Our task is to find, among 11 films that contain titanium, a crystal whose density of states near the Fermi level is 0.643 states/eV per atom, within 0.030 states/eV per atom. Each candidate is calculated in turn with PBEsol, using the unnamed plane-wave code.

Earlier calculations give the following values of mean nearest-neighbour distance for the candidates.

```
candidate        crystal structure   film  mean nearest-neighbour distance (Å)
Ti3Sn(110)                   Fm-3m  9.2 Å                                 2.74
Ti3NbCN3(11-20)                R3m  4.5 Å                                 2.05
TiIrSi2(100)                Pmn2_1  5.9 Å                                 2.45
Ti2CrN3(001)                  Immm  4.4 Å                                 2.02
Ti2ZnSn(110)                  Pmmm  9.5 Å                                 2.77
TiW(100)                      Cmmm  4.7 Å                                 2.61
Hf2Ti2NbN5(010)               Imm2  6.6 Å                                 2.11
TiSiGe(100)                   C2/c  4.2 Å                                 2.46
TiTaAl4(010)                  Amm2  9.7 Å                                 2.72
LiTiO2(11-20)                 R-3m  4.3 Å                                 1.92
TiIr2WO8(001)                 Immm  9.8 Å                                 1.94
```

We let earlier results for films that contain titanium guide the choice. In those, a larger mean nearest-neighbour distance mostly came with a higher density of states near the Fermi level.

We begin with Hf2Ti2NbN5(010), for which the calculation gives 0.433 states/eV per atom.

The result is below the target. We therefore try TiIrSi2(100), with a larger mean nearest-neighbour distance of 2.45 Å, and obtain 0.624 states/eV per atom.

This value is within the tolerance, so this crystal is the one we wanted.